### A search for a set volume per atom across crystals that contain lead

The task is to find which of 16 crystals that contain lead has a volume per atom of 17.3 Å³, within 1.0 Å³. We calculate the volume per atom one candidate at a time with MACE-MPA-0 in MACE 0.3.16.

The mean atomic mass is known beforehand for each candidate:

```
candidate,structure,mean atomic mass (u)
Ag2PbO2,I4_1/amd,91.0
Hg5PbTe5Se,P3m1,160.6
BaMnPbBi,Imm2,152.1
SrZrRuPbO6,I-4,58.3
Hg2Pb2SeS3,R3m,123.8
Cs4SnPb3Br12,Im-3m,111.5
ZrTi2Pb3Se9,P-3m1,101.3
Fe2Co4SiPb,R-3m,72.8
ZrHfPb2O6,I4/m,78.0
TiSnPb2O6,Fm-3m,67.7
SrHfTiPbO6,F-43m,61.7
Pb4Te3Se,C2/m,161.3
SnPb3Te3S,P4/mmm,144.4
VPb2BiO6,P4/mmm,77.0
ScNbPb2O6,Fm-3m,64.8
Ti3PbO8,Cmmm,39.9
```

The choice draws on earlier results for crystals that contain lead: where the mean atomic mass is higher, the volume per atom is mostly larger as well. We start with Ti3PbO8, which gives 11.6 Å³. Below target. Next comes SrHfTiPbO6, with a higher mean atomic mass (61.7 u), and the result is 13.3 Å³. A straight line through the last two results puts the target at a mean atomic mass of about 113.0 u. The closest remaining candidate is Cs4SnPb3Br12, at 111.5 u, and it gives 42.9 Å³. A linear estimate places the target at about 68.4 u in mean atomic mass, so we run TiSnPb2O6, whose mean atomic mass of 67.7 u is nearest. The result is 13.3 Å³. From the last two results, a linear estimate gives a mean atomic mass of about 73.6 u. The closest candidate left is Fe2Co4SiPb (72.8 u), which gives 12.7 Å³. The value for Fe2Co4SiPb goes the wrong way despite its mean atomic mass. The rule of thumb has limits, and the search carries on. To raise the value, we pick a crystal with a higher mean atomic mass, Ag2PbO2 at 91.0 u. It gives 17.6 Å³. That result matches the target within the tolerance, and this crystal is the one the search looks for.